The aim was to find the strain along [110] under uniaxial stress at which InP (zinc blende) has a density of 4.768 g/cm³, to within 0.004 g/cm³, using Vashishta calculations in LAMMPS. The available runs are restricted to -2.4, -1.2, 0, +1.2 and +2.4 %, and intermediate settings were not computed.

At 0 %, the starting point, the result is 4.792 g/cm³. So far the result is too high. Because stretching a crystal usually lowers its density, the search continued with +2.4 % and obtained 4.750 g/cm³. A linear estimate from the last two runs points to about +1.4 %. We used +1.2 %, as near to this as possible, and found 4.770 g/cm³. This is within the tolerance, which ends the search after three runs.

Taken together, the runs described above are shown in the table below in the sequence in which they were done.

```
strain (%)  density (g/cm³)
0                     4.792
2.4                   4.750
1.2                   4.770
```